Which of 8 crystals that contain titanium reaches a density of states near the Fermi level of 1.42 states/eV per atom, to within 0.01 states/eV per atom? Candidates are calculated in turn with PBE in GPAW.

The table below lists the mean nearest-neighbour distance of every candidate, taken from earlier calculations.

```
candidate           mean nearest-neighbour distance (Å)
Ba2TiTaO6 (P4/mmm)                               2.1890
TiAlCuAg (P4mm)                                  2.6775
HfTiSi2Ge2 (C2)                                  2.6459
ZrTi4N5 (Immm)                                   2.1320
Ti3Sn (Cu3Au type)                               2.9438
TiVGe4 (F222)                                    2.6110
TiNbW2Si4 (Pmm2)                                 2.5852
TiMoGe2 (P4mm)                                   2.6853
```

The choice is guided by earlier results for crystals that contain titanium: in these, a larger mean nearest-neighbour distance mostly comes with a higher density of states near the Fermi level. First, TiAlCuAg is calculated, giving a density of states near the Fermi level of 0.71 states/eV per atom. A value that is too low calls for a larger mean nearest-neighbour distance, so Ti3Sn, whose mean nearest-neighbour distance is 2.9438 Å, is calculated next, giving 1.42 states/eV per atom. This is the crystal sought, and the search ends.